Take 9 crystals of space group P-1. We're looking for a volume per atom of 12.730 Å³, to within 0.400 Å³. We compute one candidate at a time, with r2SCAN+D3(BJ)-ATM in the unnamed plane-wave code. For each candidate we already know the mean atomic mass. Here it is:

\begin{tabular}{lr}
\hline
candidate & mean atomic mass (u) \\
\hline
H5C9SClO & 12 \\
HC4NCl & 14 \\
H16C11S2 & 7 \\
H16C11O2 & 6 \\
H16Se2C11 & 11 \\
HC4IN & 27 \\
V2O5 & 26 \\
H2SeC6S2I2 & 36 \\
SbI3Cl8 & 66 \\
\hline
\end{tabular}

Earlier results on crystals of space group P-1 tell us something. Mean atomic masses and volumes per atom mostly rise together there. A higher mean atomic mass points to a larger volume per atom. That guides the search.

The first run is H2SeC6S2I2, and it gives 17.880 Å³. That's above the target. We go for a lower mean atomic mass: V2O5, with 26 u. Result: 12.815 Å³. That is close enough to 12.730 Å³. We are done after two runs.